# Finding the strain along [1-100] under uniaxial stress that gives HfS2 (CdI2 type) a chosen density

This search looks for the strain along [1-100] under uniaxial stress that gives HfS2 (CdI2 type) a density of 6.022 g/cm³, to within 0.008 g/cm³. Each run is a rev-vdW-DF2 calculation in Quantum ESPRESSO. The possible settings are 0, +1, +2 and +3 %. Values between them were not calculated.

A first calculation at 0 % yields 6.080 g/cm³. The result so far was too high. Since stretching a crystal usually lowers its density, the next run used +1 %. It gave 6.042 g/cm³. The target is still further on. The next run is made at +2 %. It gives 6.004 g/cm³. Neither +1 % nor +2 % gives a result within the tolerance, although the target of 6.022 g/cm³ lies between them. They are neighbouring settings. The closer value, 6.004 g/cm³, belongs to +2 %. A straight line between the two results reaches the target at about +1.5 %.